Which of 13 crystals of space group I4mm that contain tin has a maximum zone-centre phonon frequency without LO shift of 176 cm⁻¹, within 5 cm⁻¹? The maximum zone-centre phonon frequency without LO shift is calculated with PET-OMat-S in UPET, one candidate at a time. Earlier calculations provide the bulk modulus for every candidate, as listed in the table.

| candidate | bulk modulus (GPa) |
|---|---|
| InSnBi | 43 |
| NiCu2AuSn2 | 101 |
| Cu2AgAuSn2 | 80 |
| CeCo2GeSn | 95 |
| HfTiSnN3 | 149 |
| LuCo2GeSn | 107 |
| GdCo2GeSn | 97 |
| LaRhSn3 | 74 |
| DyCo2GeSn | 108 |
| Cu2Au2SnSb | 89 |
| SrPtSn3 | 62 |
| Cu2AuPdSn2 | 93 |
| BaCuSn3 | 47 |

The search is guided by earlier results for crystals of space group I4mm that contain tin, in which those with a higher bulk modulus mostly also have a higher maximum zone-centre phonon frequency without LO shift.

For the first candidate, CeCo2GeSn, the calculated maximum zone-centre phonon frequency without LO shift is 280 cm⁻¹.

The result is too high. Turning to a lower bulk modulus, the next candidate is SrPtSn3 (62 GPa), which gives 174 cm⁻¹.

This matches the target of 176 cm⁻¹, so the search stops with this crystal.